Target: a lattice parameter c of 10.0780 Å within 0.0300 Å for ZrPt3Se8 (P2/m). Variable: pressure. Calculations: PBE+D3(BJ), VASP. Only the settings 0, 2, 4 and 6 GPa are available for calculation.

At 0 GPa, the first run gives 10.7294 Å.

The value so far is too high. Since pressure usually shortens the lattice parameters, the next setting is 4 GPa, on the side this indicates. It gives 10.2161 Å.

The last two runs, joined by a straight line, put the target near 5.1 GPa. Run at 6 GPa, the closest available: 10.0756 Å.

That meets the target of 10.0780 Å within the tolerance, so no further run is needed.

The runs, in order of execution:

| pressure (GPa) | c (Å) |
|---|---|
| 0 | 10.7294 |
| 4 | 10.2161 |
| 6 | 10.0756 |